Out of 9 crystals of space group Cmmm that contain ruthenium, we look for a crystal whose Fermi velocity comes to 3.17 ×10⁵ m/s, allowing 0.04 ×10⁵ m/s. Its Fermi velocity is computed candidate by candidate with PBE in VASP.

We already have the mean atomic mass for all candidates, and it is listed below.

```
candidate  mean atomic mass (u)
Co3Ru                     69.47
MnRu                      78.00
NiPtRu2                  113.98
CoNi2Ru                   69.35
RuOs                     145.65
CoRu                      80.00
MnRu3                     89.54
FeRu                      78.46
NiRu                      79.88
```

Among crystals of space group Cmmm that contain ruthenium, a higher mean atomic mass has mostly gone together with a higher Fermi velocity in earlier results, and the search uses this to decide which candidate to try.

The search begins with Co3Ru, which yields 2.64 ×10⁵ m/s.

Because the last value is too low, the next candidate should have a higher mean atomic mass. MnRu3, at 89.54 u, is chosen and yields 3.17 ×10⁵ m/s.

Because this result meets the target of 3.17 ×10⁵ m/s within the tolerance, this crystal is the one the search was after.